Among 12 crystals of space group R3 that contain germanium, we seek one whose formation energy is -0.52 eV/atom, to within 0.07 eV/atom. Each candidate is calculated in turn with MACE-MPA-0, using MACE 0.3.16. Earlier calculations provide the volume per atom for every candidate. These values are collected below.

| candidate | volume per atom (Å³) |
|---|---|
| Pt3RuSi3Ge | 14.380 |
| AlCo4Ge3 | 12.260 |
| Na2GeTeO6 | 12.547 |
| Mg2Zn2Ge3SnO12 | 10.608 |
| Al3Pt4Ge | 14.931 |
| TiCd2GeO6 | 12.056 |
| Ir3RuSi3Ge | 13.446 |
| Co3MoSi3Ge | 12.168 |
| MgCdSiGeO6 | 10.361 |
| Ni3PtGe4 | 13.892 |
| Pt4SiGe3 | 16.054 |
| Ti4Si3Ge | 15.342 |

Since earlier results for crystals of space group R3 that contain germanium show that a larger volume per atom mostly accompanies a higher formation energy, we let the volume per atom guide the choice. The first candidate is Pt4SiGe3. Its formation energy comes out as -0.37 eV/atom. As the result is too high, we proceed to Ti4Si3Ge, whose volume per atom of 15.342 Å³ is smaller. The calculation gives -0.54 eV/atom. The value is within the tolerance of the target, and this crystal is the one sought.